Goal: a band gap of 3.014 eV, within 0.100 eV, among 14 crystals that contain sulfur. Candidates are run singly with PBEsol in Quantum ESPRESSO 7.5. The calculations used structures previously relaxed with r2SCAN. Known mean atomic mass for all candidates is listed below.

| candidate | mean atomic mass (u) |
|---|---|
| Ge8Se5S3 (C2/m) | 67 |
| In2TeS (Ima2) | 97 |
| Zr3HfS8 (C222) | 59 |
| BaTiSO2 (P4/mmm) | 50 |
| Ga2TeS (R-3m) | 75 |
| ZnHgTeS (P3m1) | 106 |
| MgAl2In2CdS8 (Imm2) | 48 |
| BeS (zinc blende) | 21 |
| Cd3HgSe2S2 (Cm) | 95 |
| LaTa2AlS8 (C2) | 65 |
| Zn8TeSe3S4 (P3m1) | 63 |
| SrS (rock salt) | 60 |
| Zr3HfSe2S6 (C2) | 67 |
| Zn2CdHgS4 (P3m1) | 72 |

Earlier results for crystals that contain sulfur mostly pair a higher mean atomic mass with a smaller band gap. The next candidate is chosen on that basis. Starting with Ge8Se5S3, the calculated band gap is 0.000 eV. BeS follows, chosen for its lower mean atomic mass of 21 u. Result: 2.959 eV. With this result inside the tolerance, this crystal is the answer. The search ends.